# Adjustment of the volume per atom of Mg3Sb2P4 (P-43m) by biaxial strain in the (001) plane

The aim is to determine the biaxial strain in the (001) plane for which Mg3Sb2P4 (P-43m) attains a volume per atom of 25.539 Å³, within a tolerance of 0.030 Å³. The calculations are carried out in VASP 6.6.1 with PBEsol. Calculations are available only at the following settings: 0, +1.2, +2.4 and +3.6 %.

A first calculation at 0 % returns 25.310 Å³. So far the result is too low. It is known that stretching a crystal usually gives it more volume. The search therefore moves to +1.2 %, which yields 25.532 Å³. This is close enough to the target of 25.539 Å³ to satisfy the tolerance. The search therefore ends, having required two runs.